We vary the biaxial strain in the (11-20) plane for SiC (P6_3mc). The goal is a volume per atom of 10.78 Å³, within 0.02 Å³. The calculations use PBEsol in VASP. Settings in between cannot be run. The allowed settings are 0, +0.8, +1.6 and +2.4 %.

We start at 0 %. The result is 10.35 Å³. So far the result is too low. Since stretching a crystal usually gives it more volume, we move to +0.8 %. The result is 10.49 Å³. By a straight line through the last two points, the target lies at about +2.46 %. We run at +2.4 %, the nearest setting. This gives 10.78 Å³. This result matches 10.78 Å³ within the tolerance. So the search is complete.

All runs just described are gathered in the table below. Read it from top to bottom to follow the order of the work.

| strain (%) | volume per atom (Å³) |
|---|---|
| 0 | 10.35 |
| 0.8 | 10.49 |
| 2.4 | 10.78 |